## Tuning the strain normal to the plane of TiVSiGe (Pm) by biaxial strain in the (010) plane

Calculations with PET-MAD-S 1.6 in UPET are used to find the biaxial strain in the (010) plane that gives TiVSiGe (Pm) a strain normal to the plane of 1.5 %, with a tolerance of 0.1 %. Runs are available at -1.6, -0.8, +0.8 and +1.6 % and at no intermediate or further settings.

At +0.8 %, the first calculation gives -0.7 %. Because a crystal that is stretched in a plane usually gets thinner across it, a value that is too low indicates which side to search. The next setting was -1.6 %, and the result was 1.5 %. The result is within the tolerance, which ends the search. In total, two runs were needed.